For CaF2 (fluorite), we look for the biaxial strain in the (110) plane at which the density equals 3.361 g/cm³ to within 0.010 g/cm³. Each run uses LDA in CP2K. We can run the calculation at -3, -1.5, 0, +1.5 and +3 %, but not at any other setting.

At −3 %, the first result is 3.472 g/cm³. The value so far is too high. Since stretching a crystal usually lowers its density, the next run moves to −1.5 %. It gives 3.412 g/cm³. A linear estimate from the last two runs puts the target near −0.2 %. We run at 0 %, the closest available setting, and obtain 3.354 g/cm³. At 0 % the result, 3.354 g/cm³, is close enough to 3.361 g/cm³. That ends the search after three runs.